For AlInO3 (R3c), the task is to find the biaxial strain in the (0001) plane at which the band gap equals 4.19 eV to within 0.02 eV. The runs below are HSE06@PBE calculations done in GPAW. For the structure relaxation, PBEsol was used, which is not the method behind the values shown here. You may choose only among -1.6, -0.8, 0, +0.8 and +1.6 %, since no other settings can be run.

At 0 %, the first run gives a value of 4.04 eV. That is too low. To find out which way to move, a second run at +1.6 % is needed. It gives 3.85 eV. If we draw a straight line through the last two results, it meets the target at roughly -1.26 %. We use the closest setting, -1.6 %, and obtain 4.19 eV. That is close enough to 4.19 eV, and no further runs are needed.

For reference, the following table collects every run from this section in the order they were made.

| strain (%) | band gap (eV) |
|---|---|
| 0 | 4.04 |
| 1.6 | 3.85 |
| -1.6 | 4.19 |